# Picking a crystal from crystals of space group Pm that contain sulfur to match a set band gap

Question: which of these 11 crystals of space group Pm that contain sulfur reaches a band gap of 1.853 eV, within 0.080 eV? I answer it by calculating candidates one by one with PBE in GPAW. I did not relax the structures again, as this had been done beforehand with PBEsol. Known in advance is the mean atomic mass of each candidate, as follows.

```
candidate,mean atomic mass (u)
HgPb3SeS3,124.7
MgZn2CdS4,49.5
Mg3CdHgSe4S,73.4
Sn4Te3S,111.2
Y4S3O3,50.0
In4SeS3,79.3
Mn4S5O3,35.7
Hg4Se3S,133.9
Al4SeS3,35.4
AlGaIn2SeS3,62.7
Ga4SeS3,56.8
```

Among crystals of space group Pm that contain sulfur, a higher mean atomic mass has mostly gone with a smaller band gap in earlier results, and this guides my choice.

For Sn4Te3S, my first candidate, I obtain 0.000 eV.

The value is too low, so the next candidate is Mn4S5O3, with a lower mean atomic mass of 35.7 u. It yields 0.000 eV.

To bring the value up I need a lower mean atomic mass, so I calculate Al4SeS3 (35.4 u) and find 1.874 eV.

This is the crystal I was looking for, found after three runs.